The task is to pick from 16 crystals that contain ruthenium the one whose Debye temperature comes within 7.0 K of 315.3 K. Calculations with PET-OMat-S in UPET 0.3.1 are run for one candidate at a time.

We start from what earlier calculations have already established, namely the volume per atom of each candidate, given in the table that follows.

| candidate | structure | volume per atom (Å³) |
|---|---|---|
| TiCuRuW | P4mm | 14.420 |
| ScTaRu2 | Heusler | 16.112 |
| TiRuS4 | Cmmm | 18.698 |
| Co2NiRuSi8 | Cmmm | 13.616 |
| BaRuO3 | cubic perovskite | 13.287 |
| NiIrRu2 | Pmm2 | 13.348 |
| AlRu | CsCl type | 13.569 |
| PdRu4 | P-3m1 | 14.059 |
| Co2NiRu3 | P-3m1 | 12.435 |
| Ti2NbRu3 | P4/mmm | 15.085 |
| NbAlRu2 | Heusler | 14.875 |
| CoNi2Ru | C2/m | 11.626 |
| Zr2FeRuSe2 | R3m | 17.822 |
| CoNi2RhRu | Cm | 12.066 |
| HfRu | CsCl type | 17.043 |
| CeCoRu | Imma | 16.397 |

Earlier results for crystals that contain ruthenium show that volume per atom and Debye temperature mostly move in opposite directions, so that a larger volume per atom tends to go with a smaller value of Debye temperature. We use this to guide the choice among the candidates.

First we calculate NbAlRu2 and obtain a Debye temperature of 479.4 K. Since the result is too high, we choose TiRuS4, whose volume per atom of 18.698 Å³ is larger. The calculation gives 314.5 K. This crystal is therefore the one we were looking for.